# Choice of the biaxial strain in the (0001) plane for a given mean nearest-neighbour distance of MnTe (NiAs type)

At which biaxial strain in the (0001) plane does the mean nearest-neighbour distance of MnTe (NiAs type) reach 2.7549 Å, within 0.0020 Å? We answer this with PBEsol calculations in GPAW 26.7.0. Runs are possible only at -1, 0, +1 and +2 %.

A first calculation at +2 % yields 2.7904 Å. The current result is too high. It is known that stretching a crystal usually moves its atoms apart. This points to 0 %, which gives 2.7659 Å.

A straight line through the last two runs reaches the target at about −0.9 %. The nearest available setting is −1 %. It gives 2.7537 Å. This lies within the tolerance. The search stops here, after three runs.